The aim is to find the biaxial strain in the (001) plane at which ZnO (zinc blende) has a volume per atom of 11.771 Å³, to within 0.008 Å³. Each trial setting is calculated with PBEsol using VASP. Runs are available at -1.2, 0, +1.2 and +2.4 % and at no other settings.

Starting at 0 %, we get a result of 11.842 Å³.
The value obtained so far is too high. Since stretching a crystal usually gives it more volume, the next run uses -1.2 %, which gives 11.771 Å³.
The result is close enough to the target of 11.771 Å³, and no further runs are needed.